# Search for a wanted maximum zone-centre phonon frequency without LO shift among crystals of space group Cmmm

The goal is a maximum zone-centre phonon frequency without LO shift of 608.3 cm⁻¹, within 20.0 cm⁻¹, and the candidates are 10 crystals of space group Cmmm. Calculations with SevenNet-l3i5 in SevenNet 0.13.0 are done for one candidate at a time. Earlier calculations give the volume per atom of each candidate, as listed below.

| candidate | volume per atom (Å³) |
|---|---|
| ZnCuF4 | 11.89 |
| MgZnBr4 | 28.00 |
| ZrHf3O8 | 11.02 |
| HfTi2MoO8 | 11.58 |
| CoWMoB2 | 10.47 |
| ZrTeO4 | 14.03 |
| MgZnCl4 | 22.29 |
| MgZnF4 | 11.77 |
| ZrHfO4 | 13.03 |
| Ba2SrNb3O9 | 14.13 |

Earlier results for crystals of space group Cmmm show that those with a larger volume per atom mostly have a lower maximum zone-centre phonon frequency without LO shift. This guides the choice of candidates.

First, MgZnCl4 is calculated, giving 314.6 cm⁻¹. This is too low, so the next candidate has a smaller volume per atom: ZrHfO4, whose volume per atom is 13.03 Å³. It gives 758.6 cm⁻¹. A linear estimate puts the target at a volume per atom of about 16.16 Å³. Of the remaining crystals, Ba2SrNb3O9 comes closest with 14.13 Å³, and its calculation gives 545.3 cm⁻¹. From the last two results, a straight line reaches the target at a volume per atom of roughly 13.81 Å³. The remaining candidate closest to this is ZrTeO4, at 14.03 Å³, and it gives 620.9 cm⁻¹. This crystal meets the requirement, and the search ends here.